# Data for SbSeI (Pnma): density against share of Se replaced by S

The share of Se replaced by S at which the density of SbSeI (Pnma) comes to 5.37 g/cm³, within 0.03 g/cm³, is sought. Calculations were performed with PBE+D3(BJ) in VASP. No settings other than 0, 25, 50, 75 and 100 % were considered in the calculations.

First, a run at 75 % is performed, giving 5.52 g/cm³. The value is too high. Since one run does not show which way to go, a second run is made at 100 %. It gives 5.39 g/cm³. The target 5.37 g/cm³ is thereby reached within the tolerance, and no further runs were made.